We want to find the share of P replaced by As at which AlInP2 (P-4m2) has a maximum zone-centre vibration frequency of 384.02 cm⁻¹, within 1.00 cm⁻¹. To find it, we use calculations with PBE, carried out in the unnamed code. Calculations are available only at the following settings: 0, 25, 50 and 75 %.

The search begins at 25 %, where the result is 391.73 cm⁻¹. This lies above the target. To learn which way the value moves, we add a run at 0 %, and it gives 398.96 cm⁻¹. A straight line through the last two runs reaches the target at about 52 %. The nearest available setting is 50 %, which gives 383.89 cm⁻¹. This lies close enough to the target, and we stop here.